Here is how I searched 11 crystals that contain rubidium for a band gap of 6.7 eV, within 0.2 eV. The runs used r2SCAN in the unnamed code, one candidate at a time. Each candidate's mean atomic mass was already available:

```
candidate,structure,mean atomic mass (u)
RbCuAgBr4,P4_2/mmc,82.4
RbBiF6,R-3,51.1
Rb3Bi,Fm-3m,116.3
RbMgCl3,P6_3/mmc,43.2
RbFeBr4,P4/mmm,76.8
Rb2SnO2,P2_12_12_1,64.3
RbAsF6,R-3,34.3
CsRb3H4,Pm-3m,49.2
RbNaCuBr4,I-4m2,70.2
RbNbWO6,Imma,50.9
CsRb4Ca2As3,I4/mmm,78.0
```

For crystals that contain rubidium, earlier results show a clear trend. A higher mean atomic mass usually means a smaller band gap. So I picked candidates with that in mind.

1. I started with RbCuAgBr4, which gave 0.0 eV.
2. That is too low, so I picked a crystal with a lower mean atomic mass: RbAsF6, at 34.3 u. It gave 6.6 eV.

That matches 6.7 eV within the tolerance. This is the one. It took two runs.